I looked for the biaxial strain in the (001) plane at which MnCoNiW (Fmmm) has a density of states at the Fermi level of 1.067 states/eV per atom, allowing 0.003 states/eV per atom either way, using r2SCAN in the unnamed plane-wave code. As it stands, we can compute results at -1.5, -0.75, 0, +0.75 and +1.5 % and at no other settings.

At 0 %, the first calculation gave 1.073 states/eV per atom.

Since the value was too high and the direction was not yet known, I made a second run at +0.75 %, obtaining 1.057 states/eV per atom.

The search ends without a suitable setting. Between the neighbouring settings 0 % and +0.75 %, the results enclose 1.067 states/eV per atom, yet both fall outside the tolerance. The nearest is 0 %, at 1.073 states/eV per atom, and linear interpolation places the target at roughly +0.28 %.